Finding a crystal with the right Debye temperature among crystals that contain cobalt

Using PET-OMat-S in UPET, we calculate the Debye temperature of one candidate at a time, looking among 9 crystals that contain cobalt for one that gives 477 K within 10 K. Before we start, it helps to look at the volume per atom of each candidate, which is known from earlier calculations.

| candidate | structure | volume per atom (Å³) |
|---|---|---|
| Al6Co3PtRu2 | P4/mmm | 12.84 |
| Co2AgPd | P2/m | 13.90 |
| Co3PdGe4 | Pm | 14.10 |
| CoCuAu2 | C2/m | 15.04 |
| Cd2Co2N | Cmmm | 13.91 |
| CoIr2Ru3 | C2/m | 13.55 |
| Al6Co2NiRu3 | Cmmm | 12.74 |
| FeCoNi2Si8 | P4mm | 13.02 |
| HfCoPtSi2 | Cmme | 14.63 |

Among crystals that contain cobalt, earlier results show that the Debye temperature is mostly lower when the volume per atom is larger. This guides our choice of candidate. Starting with Co3PdGe4, we get a Debye temperature of 361 K. Since the value falls short, we look for a smaller volume per atom. FeCoNi2Si8 has 13.02 Å³, and its result is 457 K. A linear estimate from the last two results suggests a volume per atom of about 12.79 Å³. Among the crystals still left, Al6Co2NiRu3 is nearest, at 12.74 Å³. Its result is 533 K. If the volume per atom and the result were linked by a straight line, the target would sit at about 12.95 Å³. We choose Al6Co3PtRu2, whose volume per atom of 12.84 Å³ is closest, and get 473 K. This is within the tolerance of the target, so this crystal is the one we were looking for.